### Screening crystals with the rock-salt structure for a target elastic constant C11

This search covers 10 crystals with the rock-salt structure and targets an elastic constant C11 of 285.36 GPa within 5.00 GPa. The elastic constant C11 is calculated for each candidate in turn, with LDA in CP2K 2026.2. For each candidate, the mean nearest-neighbour distance is already known from earlier calculations:

| candidate | mean nearest-neighbour distance (Å) |
|---|---|
| CuO | 2.074 |
| NiS | 2.301 |
| YSb | 3.028 |
| ScSb | 2.874 |
| YSe | 2.817 |
| MgS | 2.584 |
| YS | 2.701 |
| LaSb | 3.207 |
| YTe | 3.014 |
| GeTe | 2.945 |

In earlier results for crystals with the rock-salt structure, candidates with a larger mean nearest-neighbour distance were mostly those with a lower elastic constant C11. This informs which one we try next. LaSb comes first, and its elastic constant C11 is 157.21 GPa. Since the value falls short, we try NiS, whose mean nearest-neighbour distance is smaller at 2.301 Å. It gives 244.09 GPa. The result is below the target. Next is CuO, with a smaller mean nearest-neighbour distance of 2.074 Å, giving 288.73 GPa. The search ends here, since this crystal is the one that matches 285.36 GPa.